We searched among 11 crystals of space group R3 that contain antimony for one with an elastic constant C12 of 29 GPa, within 2 GPa, calculating the elastic constant C12 with MACE-MPA-0 in MACE 0.3.16 for one candidate at a time.

The following table gives, for each candidate, the formation energy known from earlier calculations.

```
candidate       formation energy (eV/atom)
GaIn6Sb7                           -0.1240
NaLiNbSbS6                         -0.7076
LiTiSnSbO6                         -2.1028
NaLi3Nb2Sb2O12                     -2.1916
Ga2InSb3                           -0.1434
Pt4SbAs7                           -0.4954
Na7Pt4Sb                           -0.0929
Ni4Sb3S5                           -0.2627
In6SbAs4P                          -0.2223
Cr2AlSbSe6                         -0.5093
LaRu2SbO6                          -1.6634
```

Earlier results for crystals of space group R3 that contain antimony link a higher formation energy to a lower elastic constant C12 in most cases, and this tendency served as a guide in choosing among them. The first candidate, LaRu2SbO6, gives an elastic constant C12 of 168 GPa. As the value lies above the target, the search continued with Na7Pt4Sb, which has a higher formation energy of -0.0929 eV/atom and gives 19 GPa. Going by a linear estimate through the last two results, the target lies at a formation energy near -0.1983 eV/atom. Among the remaining crystals, In6SbAs4P is closest with -0.2223 eV/atom, and it gives 43 GPa. A straight line through the last two results puts the target at a formation energy of about -0.1468 eV/atom. Of the candidates left, Ga2InSb3 comes nearest, with -0.1434 eV/atom. It gives 35 GPa. The value exceeds the target, and we therefore selected GaIn6Sb7, whose formation energy of -0.1240 eV/atom is higher. Its calculation gives 29 GPa. With agreement within the tolerance, this crystal is the one sought, found after five runs.